Among 11 crystals of space group P-3m1, we look for one with an elastic constant C33 of 493.4 GPa, to within 30.0 GPa. Each candidate is calculated in turn with PBEsol, using the unnamed plane-wave code. From earlier calculations we already know the mean nearest-neighbour distance of every candidate. They are collected here.

```
candidate  mean nearest-neighbour distance (Å)
Y2S3                                     2.700
YSc2N3                                   2.285
AgPtBi2                                  2.823
TiMo3N4                                  2.141
ZrTaC2                                   2.261
ZrWN2                                    2.206
Zr2NbC2N                                 2.269
Zr2HfCN2                                 2.262
Y2Se3                                    2.821
Zr2TaC2N                                 2.265
Y2O3                                     2.257
```

In earlier results for crystals of space group P-3m1, the mean nearest-neighbour distance and the elastic constant C33 mostly move in opposite directions: a larger mean nearest-neighbour distance tends to come with a lower elastic constant C33. This informs which candidate we take. The first candidate is Y2S3, and its elastic constant C33 comes out as 85.1 GPa. Since the value is too low, we pick a candidate with a smaller mean nearest-neighbour distance. That is Zr2NbC2N, at 2.269 Å, which yields 483.0 GPa. At 483.0 GPa, Zr2NbC2N lies within the tolerance, so the search ends after two runs.